Screening crystals of 5 elements for a given effective hole mass

The task is to find, among 10 crystals of 5 elements, a crystal with an effective hole mass of 2.1 mₑ, within 0.1 mₑ. We calculate the effective hole mass for one candidate after another, with r2SCAN in the unnamed plane-wave code.

The following table gives the band gap for each candidate, as obtained in earlier calculations.

| candidate | structure | band gap (eV) |
|---|---|---|
| Y2Bi3SbBr2O8 | I4mm | 1.520 |
| ScAlCuAgS4 | I-4 | 1.777 |
| MgCu2SiSe3S | Cm | 1.462 |
| ZnCu2SiSe2S2 | C2 | 1.238 |
| Ba2ZnCdSe2O2 | Pm | 0.852 |
| Sr6Li2SbAsO12 | R-3 | 3.830 |
| CdAgAuSiS4 | I-4 | 0.989 |
| Sc4Al2GaInN8 | P2/m | 1.296 |
| MgScGaSnN4 | Pm | 1.672 |
| Ga2CuPSeS | C222_1 | 0.711 |

Among crystals of 5 elements, a larger band gap has mostly gone together with a larger effective hole mass in earlier results. This helps us decide which candidate to try next. The calculation for Ga2CuPSeS comes first and gives 0.3 mₑ. That lies below the target, so we look for a larger band gap. The choice is Sr6Li2SbAsO12, whose band gap is 3.830 eV, and the result is 2.1 mₑ. This crystal is the one we were looking for, so the search ends here.